## Tuning the density of TiW (Cmmm) by strain along [010] under uniaxial stress

We search for the strain along [010] under uniaxial stress that brings the density of TiW (Cmmm) to 11.94 g/cm³. The tolerance is 0.01 g/cm³. All runs use r2SCAN in VASP 6.6.1. We can run at -3, -1.5, 0, +1.5 and +3 %. No other settings are possible.

We start at -1.5 %. The result is 12.05 g/cm³.

The value so far is too high. We know that stretching a crystal usually lowers its density. This points to +1.5 % as the next setting. It gives 11.94 g/cm³. The tolerance is met, so the search ends. It took two runs in total.